Selection from lutetium-doped crystals that contain oxygen by change in volume per atom

For 13 lutetium-doped crystals that contain oxygen, the aim was to find one with a change in volume per atom of 1.41 %, within 0.20 %. The change in volume per atom was obtained one candidate at a time, with PET-OMat-S in UPET 0.3.1. Earlier calculations have already provided the distance to the site's neighbours of every candidate. These values are listed here:

```json
[
  {"candidate": "Zr3GeO8", "crystal structure": "I-42m", "defect": "Lu-doped, cell of 24 atoms", "mean distance to neighbours (Å)": 2.17},
  {"candidate": "IrO2", "crystal structure": "P4_2/mnm", "defect": "Lu-doped, cell of 24 atoms", "mean distance to neighbours (Å)": 2.13},
  {"candidate": "LaYAl2O6", "crystal structure": "R32", "defect": "Lu-doped, cell of 40 atoms", "mean distance to neighbours (Å)": 2.24},
  {"candidate": "ScAl3O6", "crystal structure": "R3", "defect": "Lu-doped, cell of 40 atoms", "mean distance to neighbours (Å)": 2.20},
  {"candidate": "Ba2ZrSnO6", "crystal structure": "P4/mmm", "defect": "Lu-doped, cell of 30 atoms", "mean distance to neighbours (Å)": 2.84},
  {"candidate": "YNbO4", "crystal structure": "P2/c", "defect": "Lu-doped, cell of 24 atoms", "mean distance to neighbours (Å)": 2.34},
  {"candidate": "YTaO4", "crystal structure": "P2/c", "defect": "Lu-doped, cell of 24 atoms", "mean distance to neighbours (Å)": 2.37},
  {"candidate": "Ba3MoO6", "crystal structure": "C2/m", "defect": "Lu-doped, cell of 40 atoms", "mean distance to neighbours (Å)": 2.27},
  {"candidate": "Sr3V2O8", "crystal structure": "R-3m", "defect": "Lu-doped, cell of 26 atoms", "mean distance to neighbours (Å)": 2.67},
  {"candidate": "ZrTiPb2O6", "crystal structure": "P4mm", "defect": "Lu-doped, cell of 40 atoms", "mean distance to neighbours (Å)": 2.16},
  {"candidate": "Ce2YO3", "crystal structure": "P-3m1", "defect": "Lu-doped, cell of 24 atoms", "mean distance to neighbours (Å)": 2.28},
  {"candidate": "NaScO2", "crystal structure": "I4_1/amd", "defect": "Lu-doped, cell of 32 atoms", "mean distance to neighbours (Å)": 2.25},
  {"candidate": "Zr3HfO8", "crystal structure": "Amm2", "defect": "Lu-doped, cell of 24 atoms", "mean distance to neighbours (Å)": 2.23}
]
```

Among lutetium-doped crystals that contain oxygen, earlier results indicate that the change in volume per atom is mostly smaller where the distance to the site's neighbours is larger. This served as a guide in the search. A value of −0.82 % was obtained for Lu-doped YTaO4, the first candidate. Too low, so the search moved to a smaller distance to the site's neighbours, choosing Lu-doped IrO2 at 2.13 Å. It gave 3.20 %. The last two results, joined by a straight line, reach the target at a distance to the site's neighbours of about 2.24 Å. The candidate nearest to this, Lu-doped LaYAl2O6 (2.24 Å), gave −0.30 %. A straight line through the last two results puts the target at a distance to the site's neighbours of about 2.19 Å. Of the candidates left, Lu-doped ScAl3O6 comes nearest (2.20 Å), and it gave 0.79 %. Too low a result was obtained, and the next candidate, Lu-doped ZrTiPb2O6, was picked for its smaller distance to the site's neighbours of 2.16 Å. Its result is 2.99 %. Too high a result was obtained, and the next candidate, Lu-doped Zr3GeO8, was picked for its larger distance to the site's neighbours of 2.17 Å. Its result is 1.43 %. This agrees with the target of 1.41 % within the tolerance, and the search was concluded with this crystal. In total, six runs were made.